### Matching a wanted maximum atomic spin moment within a set of films with (11-20) faces

Among 9 films with (11-20) faces, a crystal with a maximum atomic spin moment of 2.0 μB, within 0.1 μB, is sought. The candidates are calculated individually with PBEsol in GPAW 26.7.0.

The table below lists the mean nearest-neighbour distance of each candidate, taken from previous calculations.

| candidate | crystal structure | film | mean nearest-neighbour distance (Å) |
|---|---|---|---|
| CoCu(11-20) | WC type | 6.1 Å | 2.363 |
| NaCrSe2(11-20) | R-3m | 5.6 Å | 2.559 |
| MnCdSeS(11-20) | R3m | 7.6 Å | 2.469 |
| NaCrS2(11-20) | P-3m1 | 3.5 Å | 2.384 |
| SrMn2As2(11-20) | P-3m1 | 5.9 Å | 2.495 |
| Mn2Co2SiGe(11-20) | P-6m2 | 4.0 Å | 2.427 |
| Fe2TeSe(11-20) | P-6m2 | 5.8 Å | 2.382 |
| CoPd(11-20) | WC type | 5.3 Å | 2.406 |
| CoNi(11-20) | R-3m | 3.7 Å | 2.320 |

In earlier results for films with (11-20) faces, the mean nearest-neighbour distance and the maximum atomic spin moment mostly rise together, so that a larger mean nearest-neighbour distance tends to accompany a larger maximum atomic spin moment. This informs the choice of candidate.

1. The first result, for Mn2Co2SiGe(11-20), is 2.5 μB.
2. Being too high, the last result points to a smaller mean nearest-neighbour distance. Fe2TeSe(11-20), with 2.382 Å, is calculated next and gives 1.6 μB.
3. Drawing a straight line through the last two points gives a mean nearest-neighbour distance of approximately 2.402 Å. Among the candidates not yet calculated, CoPd(11-20) (2.406 Å) is nearest, and it gives 2.0 μB.

This candidate satisfies the target within the tolerance, which completes the search after three runs.